The task: find which of 12 crystals that contain gallium reaches a bulk modulus of 48.63 GPa, within 6.00 GPa, calculating one candidate at a time with r2SCAN in the unnamed plane-wave code.

The formation energy of the candidates, taken from earlier calculations, is listed below.

| candidate | structure | formation energy (eV/atom) |
|---|---|---|
| AlGa2In3Sb6 | C222 | −0.230 |
| YScGa2O6 | R3 | −2.880 |
| ScAl2GaSb4 | P4/mmm | −0.188 |
| AlGa2In3N6 | P3m1 | −0.437 |
| AlGaRu2 | Heusler | −0.521 |
| Sc2AlGaN4 | Cm | −1.413 |
| YScGaN3 | P3m1 | −1.355 |
| Al3GaIn2As6 | P3m1 | −0.488 |
| GaInAsN | I2_12_12_1 | −0.117 |
| GaCdCuS3 | Cm | −0.721 |
| LaYGa2O6 | P4/mmm | −2.837 |
| AlGaAsP | I2_12_12_1 | −0.585 |

The choice is guided by earlier results for crystals that contain gallium: where the formation energy is higher, values of bulk modulus are mostly lower. The first candidate is YScGa2O6, with a bulk modulus of 186.64 GPa. This is more than the target, which points toward a higher formation energy. GaCdCuS3, with −0.721 eV/atom, gives 72.55 GPa. By a straight line through the last two points, the target lies at a formation energy near −0.268 eV/atom. The closest candidate left, AlGa2In3Sb6 at −0.230 eV/atom, yields 48.50 GPa. That meets the target of 48.63 GPa, and the search stops after three runs.